### HgCdSe2 (Pmn2_1): finding the share of Se replaced by Bi that gives a wanted distance to the site's neighbours

The aim here is to find the share of Se replaced by Bi at which HgCdSe2 (Pmn2_1) has a distance to the site's neighbours of 2.83 Å, to within 0.01 Å. The runs were done with r2SCAN in VASP 6.6.1. Bear in mind that we can only look at 0, 6.25, 12.5 and 25 %, since those are the settings for which runs can be done here.

A first calculation at 0 % yields 2.67 Å. The first run sat at one end of the available settings and its value came out too low. That leaves only the settings on one side, so the next run uses 12.5 %, which gives 2.83 Å. That is close enough to the target of 2.83 Å, and the search ends.